Target: an in-plane stress of 2.9 GPa for HfWS4 (P-6m2), within 0.3 GPa. The biaxial strain in the (0001) plane is varied. Runs use rev-vdW-DF2 in VASP. Runs are available only at -1.6, -0.8, +0.8 and +1.6 %.

First run: -1.6 %, giving -4.0 GPa.

So far the value is too low. The search moves to +0.8 % because more stretching needs more tensile stress. Result: 1.9 GPa.

The last step moved toward the target but stopped short. A run further on, at +1.6 %, gives 3.6 GPa.

Settings +0.8 % and +1.6 % bracket the target of 2.9 GPa. Both miss the tolerance. +1.6 % comes closest, with 3.6 GPa. The target would be reached at about +1.27 % on a straight line between them.